Which biaxial strain in the (010) plane gives Al3In5N8 (C2/m) a band gap of 2.19 eV within 0.01 eV? Runs with HSE06@PBE in GPAW 26.7.0 answer this. Geometries come from a relaxation with r2SCAN. Only the settings -0.5, 0, +0.5 and +1 % are available for runs.

At 0 % the value is 2.17 eV. Too low, direction unknown from one run. Second run at -0.5 % gives 2.23 eV. The target 2.19 eV lies between the results for -0.5 % and 0 %, yet both miss the tolerance. The nearest is 0 %, at 2.17 eV. Interpolating linearly gives roughly -0.17 %.